At which share of O replaced by S does the volume per atom of Mg3ZnO4 (Cmmm) reach 15.539 Å³, within 0.600 Å³? This is determined by calculations with SevenNet-0 in SevenNet 0.13.0. The available settings are limited to 0, 25, 50, 75 and 100 %.

At 50 %, 14.090 Å³ is obtained. Result too low. A second setting, 25 %, is tested to fix the direction. It gives 11.476 Å³. By a straight line through the two latest results, the target lies at about 64 %. The run at 75 %, nearest to it, gives 17.099 Å³. The target of 15.539 Å³ is bracketed by the results for 50 % and 75 %, and these settings are neighbours, but both results are outside the tolerance. The search therefore ends without a setting. The closest result is 14.090 Å³, obtained with 50 %. A straight line between the two results gives about 62 %.